Question: which thickness of a film with (110) faces brings the ionisation energy of Li3As (Fm-3m) to 4.461 eV, within 0.010 eV? Method: HSE03 in VASP. All calculations start from structures that had been relaxed with PBE. Runs are available only at 6.5, 10.8, 15.2 and 19.5 Å.

First run: 4.245 eV at 19.5 Å.

An extreme setting was tried first. The value it gave was too low. Only one direction is left open. With 10.8 Å, the value is 4.300 eV.

Not far enough yet. The next setting is 6.5 Å, further in the same direction. It gives 4.454 eV.

This is within the tolerance of the target. The search ends.